**Screening crystals of three elements for a given minimum direct gap**

Question: which of 12 crystals of three elements has a minimum direct gap of 0.73 eV, within 0.07 eV? The minimum direct gap is calculated with PBEsol+D3(BJ) in Quantum ESPRESSO, one candidate at a time. Structures were relaxed with PBE before these calculations. The mean atomic mass of each candidate is already known:

| candidate | structure | mean atomic mass (u) |
|---|---|---|
| Cd2SeS | R3m | 83.96 |
| Zn4SeS3 | P3m1 | 54.58 |
| MgZnO2 | Pmn2_1 | 30.42 |
| MgSiO3 | Cm | 20.08 |
| SiPbC2 | P3m1 | 64.83 |
| Mg2PBr | P3m1 | 39.87 |
| Al5AsP4 | R3m | 33.37 |
| GaAl3As4 | P-43m | 56.29 |
| AlGa2As3 | Imm2 | 65.20 |
| CsNaCl2 | R-3m | 56.70 |
| Ga2AsP | Cm | 61.34 |
| Ca3PCl3 | Pm-3m | 36.79 |

For crystals of three elements, earlier results indicate that the minimum direct gap is mostly smaller where the mean atomic mass is higher. The search uses this to decide which candidate to try. Cd2SeS is calculated first. It gives 0.47 eV. The result is below the target. AlGa2As3 has a lower mean atomic mass (65.20 u) and is tried next. It gives 0.61 eV. Linear estimate: a mean atomic mass of about 49.12 u. Nearest remaining candidate: Zn4SeS3, with 54.58 u. Result: 1.35 eV. A straight line through the last two results puts the target at a mean atomic mass of about 63.48 u. Of the candidates left, SiPbC2 comes nearest, with 64.83 u. It gives 0.23 eV. The last two results, joined by a straight line, point to a mean atomic mass of about 60.25 u. Ga2AsP, at 61.34 u, is the closest left. It gives 0.74 eV. That matches 0.73 eV. Search done after five runs.